The task was to find which of 10 crystals of three elements had a minimum direct gap of 2.94 eV, within 0.07 eV. The minimum direct gap was calculated with PBEsol+D3 in SIESTA for one candidate at a time. The atomic positions and cell shapes came from an earlier relaxation with PBE+D3(BJ).

For all candidates, the mean atomic mass was already available, as shown in the table.

```
candidate  structure  mean atomic mass (u)
In2SeS         P-3m1                    85
GaIn3S4         P3m1                    68
BiSbS3          C2/m                    85
ZnGa2S4       spinel                    48
Mg3Sn5O8        P4mm                    50
ZnGa2S4        I-42m                    48
MgIn2Se4        R-3m                    81
Ga2TeSe          R3m                    87
GaIn3Se4        P3m1                    91
AlB3N4          Imm2                    14
```

Among crystals of three elements, a higher mean atomic mass had mostly come with a smaller minimum direct gap in earlier results, so this trend was followed when picking candidates. The search began with Mg3Sn5O8. Its minimum direct gap came out as 1.21 eV. Because the result was too low, the search turned to a lower mean atomic mass. AlB3N4, with a mean atomic mass of 14 u, gave 2.94 eV. This was the crystal that was being looked for, so the search ended.